**Matching a wanted maximum zone-centre phonon frequency without LO shift within crystals that contain lithium**

Which of 10 crystals that contain lithium has a maximum zone-centre phonon frequency without LO shift of 354 cm⁻¹, within 10 cm⁻¹? Candidates are calculated one at a time, using PET-OMat-S in UPET 0.3.1.

Known values of the bulk modulus, from earlier calculations, are as follows:

| candidate | structure | bulk modulus (GPa) |
|---|---|---|
| NaLi2HfCuSe4 | P-42m | 24.8 |
| Li4YNbN4 | P2/m | 117.6 |
| CaLi9Co2 | P6/mmm | 19.7 |
| LiMn2NiSb2 | R3m | 69.1 |
| Li2VCo3O8 | R3m | 125.6 |
| Li2IBr | R3m | 15.7 |
| LiAlGe | P4/nmm | 39.6 |
| Li3GaIn | R3m | 34.5 |
| Li3As | Fm-3m | 38.6 |
| LiMgP | P-62m | 59.3 |

Among crystals that contain lithium, a higher bulk modulus mostly goes with a higher maximum zone-centre phonon frequency without LO shift. Earlier results show this. The choice of candidate follows it. First up: LiMgP, with a calculated maximum zone-centre phonon frequency without LO shift of 450 cm⁻¹. The value lies above the target. A candidate with a lower bulk modulus is needed. Li3GaIn, at 34.5 GPa, gives 366 cm⁻¹. A straight line through the last two results points to a bulk modulus of roughly 31.0 GPa. Among those left, NaLi2HfCuSe4 is nearest with 24.8 GPa. Its result is 355 cm⁻¹. This crystal meets the target of 354 cm⁻¹. The search stops.